# Finding the biaxial strain in the (0001) plane that gives AlGaCu2O4 (P-3m1) a desired maximum zone-centre phonon frequency without LO shift

The question addressed here is at which biaxial strain in the (0001) plane the maximum zone-centre phonon frequency without LO shift of AlGaCu2O4 (P-3m1) reaches 770.1 cm⁻¹, within 0.9 cm⁻¹, and it is answered by PBEsol calculations in VASP. Calculations are available only at -1.2, 0, +1.2 and +2.4 %, so the answer can be given only in terms of these settings.

At 0 %, the initial run produces 775.4 cm⁻¹.

This value is above the target, and to find out which way to proceed a second run is made at +2.4 %, which gives 763.7 cm⁻¹.

A linear estimate from the two latest runs gives about +1.1 % for the target, and the nearest available setting, +1.2 %, produces 769.7 cm⁻¹.

With this value inside the tolerance, the search is complete, having taken three runs in total.